For In3AsP2 (Cm), we look for the share of In replaced by Al that gives a longitudinal speed of sound of 4.4 km/s (within 0.1 km/s). Calculations with PET-MAD-S 1.6+D3(BJ) in UPET will tell us. Runs are possible at 0, 33.3, 50, 83.3 and 100 %, and at no other setting.

First try: 83.3 %. This gives 6.3 km/s. That is too high. One run does not tell us which way to go. So we make a second run, at 33.3 %. It gives 5.0 km/s. Fit a straight line to the last two points. The target falls at roughly 10 %. So we run at 0 %, the nearest setting. We get 4.5 km/s. The result lies within the tolerance. The search is over after three runs.